Screening crystals that contain gallium for a target bulk modulus

Using PET-MAD-S 1.6+D3(BJ) in UPET, we calculate the bulk modulus of 11 crystals that contain gallium one at a time until we find one at 59.5 GPa, within 4.0 GPa. We start from the formation energy of each candidate, which earlier calculations provide:

| candidate | structure | formation energy (eV/atom) |
|---|---|---|
| AlGaInAs3 | P3m1 | −0.447 |
| YSc2GaN4 | R3m | −1.683 |
| ZnBeGaCuS4 | I-4 | −0.975 |
| Ga7InTe3Se5 | P3m1 | −0.566 |
| Ga2SeS | P-3m1 | −0.757 |
| AlGa3In2As5P | P1 | −0.437 |
| Al3GaP2N2 | Cmc2_1 | −0.847 |
| GaSb | zinc blende | −0.215 |
| Al2Ga2SbAs3 | Amm2 | −0.413 |
| AlGa3TlAs5 | R3m | −0.340 |
| Ga5SbAs4 | R3m | −0.380 |

We let earlier results guide the search. For crystals that contain gallium, those with a higher formation energy have mostly shown a lower bulk modulus.

The first candidate is AlGaInAs3, and its bulk modulus comes out as 63.8 GPa.

The target lies lower, so we went to a crystal with a higher formation energy: Al2Ga2SbAs3, at −0.413 eV/atom, which gives 64.9 GPa.

The result for Al2Ga2SbAs3 moved away from the target, against the rule of thumb, so the formation energy is not all that counts. Since the value is too high, we picked Ga5SbAs4, which has a higher formation energy of −0.380 eV/atom. The result is 62.1 GPa.

The result lies close enough to 59.5 GPa, which makes this crystal the one we wanted. The search ended after three runs.